The aim is to find the biaxial strain in the (001) plane at which the minimum direct gap of SiGeO4 (Cmmm) comes to 5.1 eV, within 0.1 eV. Calculations with G0W0@PBE in VASP are used for this. The structures used were those relaxed previously with PBEsol, a separate method. Runs can be carried out at the following settings only: -1.5, 0, +1.5 and +3 %.

At 0 %, the first calculation yields 5.5 eV.

The result exceeds the target. To find which way to go, a further run is made at -1.5 %, which gives 5.8 eV.

Drawing a straight line through the last two results places the target at about +2.0 %. The run is made at +1.5 %, the nearest setting, and gives 5.3 eV.

A linear estimate through the two latest runs gives about +2.7 %. The run at the nearest setting, +3 %, yields 5.1 eV.

This agrees with the target of 5.1 eV within the tolerance. The search stops.